Using VASP and TPSS, we search for the strain along [0001] under uniaxial stress at which Mg4ZnHgAs4 (P3m1) reaches a density of 5.331 g/cm³ within 0.006 g/cm³. Calculations are available only at the following settings: -4.5, -3, -1.5 and 0 %.

Starting at 0 %, the calculation yields 5.210 g/cm³.
Recall that stretching a crystal usually lowers its density. The value so far being too low, the next run takes −3 %, and the result is 5.292 g/cm³.
A straight line through the last two runs reaches the target at about −4.4 %. The nearest available setting is −4.5 %, which gives 5.329 g/cm³.
That value lies close enough to the target of 5.331 g/cm³, and the search stops after three runs.